This search concerns WS2 (single layer). We want its band gap to come to 2.171 eV, within 0.005 eV, by choosing the share of W replaced by Mo. Each setting is calculated with HSEsol in VASP. Structure relaxation was done separately, with PBE. Settings in between cannot be run. The allowed settings are 0, 25, 50, 75 and 100 %.

The first setting tried is 0 %. It yields 2.303 eV. The first run used the setting at one end of the range, and its result was too high. Only settings on one side of it are left. The next run uses 50 %. It gives 2.200 eV.

A straight line through the last two runs reaches the target at about 64 %. The nearest available setting is 75 %. It gives 2.173 eV. This result matches 2.171 eV within the tolerance. So the search is complete.